Calculations with optB88-vdW, performed in SIESTA, were used to establish at which strain along [100] under uniaxial stress the transverse strain of NbAl2Ni9 (P4/mmm) came to -0.50 % within a tolerance of 0.05 %. The calculations were restricted to -1.5, -0.75, +0.75 and +1.5 %, and no other settings were available.

A first calculation was carried out at +0.75 % and gave -0.27 %. The current value was too high, and because a crystal that is stretched in one direction usually shrinks across it, the search turned to the side this implied. At +1.5 % the result was -0.51 %. As this was within the tolerance, the search stopped at that point. Exactly -0.50 % would be reached, by interpolation between the runs, at about +1.469 %.